For HfTi5Sn4 (P4/m), the aim is a mean nearest-neighbour distance of 2.740 Å, within 0.001 Å. The biaxial strain in the (001) plane is varied, and each setting is calculated with PBEsol in VASP 6.6.1. Calculations are available only at -0.75, 0, +0.75 and +1.5 %.

A first run at 0 % gives 2.748 Å. The value so far is too high. It is known that stretching a crystal usually moves its atoms apart. The next run therefore uses -0.75 %, which gives 2.740 Å. This meets the target of 2.740 Å within the tolerance. Two runs were needed in total.